Target in-plane stress of IrRu (WC type): search over biaxial strain in the (10-10) plane

The biaxial strain in the (10-10) plane at which the in-plane stress of IrRu (WC type) comes to 3.46 GPa, within 0.70 GPa, is sought. Calculations were performed with PBE in VASP. No settings other than -1, -0.5, +0.5 and +1 % were considered in the calculations.

At +1 %, the first run yields 6.60 GPa.

The next run used -0.5 %, which gave -3.59 GPa. This setting was chosen on the side indicated by physics, since more stretching needs more tensile stress and the preceding value was too high.

The target is estimated at about +0.54 % by a straight line through the two latest runs. The nearest setting that can be used is +0.5 %, and it gives 3.39 GPa.

The deviation from the target is within the tolerance. The search was therefore closed.